### The minimum direct gap of Y2Sc4InN7 (R3m) as a function of biaxial strain in the (11-20) plane, and where it hits the target

Target: a minimum direct gap of 0.80 eV for Y2Sc4InN7 (R3m), with a tolerance of 0.01 eV. The setting to vary is the biaxial strain in the (11-20) plane, and the calculations use PBE in Quantum ESPRESSO 7.5. We can only run the calculations at 0, +1, +2 and +3 %.

First setting: 0 %. Result: 0.98 eV.

The value from the first run, made at the extreme setting, is too high. With only one direction left, we take +2 % next. The result is 0.86 eV.

A straight line through the last two runs reaches the target at about +3.0 %. The nearest available setting is +3 %, which gives 0.79 eV.

This is within the tolerance, so the search ends here.